Pressure required for a given change in volume per atom of ZnPt2Sn (F-43m)

At which pressure does the change in volume per atom of ZnPt2Sn (F-43m) come to -7.539 %, within 0.300 %? Calculations with PET-OMAD-S, performed in UPET 0.3.1, are used to answer this. Only the following settings can be evaluated: 4, 8, 12 and 16 GPa.

The search begins at 12 GPa, which gives -6.064 %.

With the value too high and only one run available, the correct direction is unknown. A run at 16 GPa gives -7.648 %.

The result agrees with the target of -7.539 % within the tolerance, so no further runs are needed.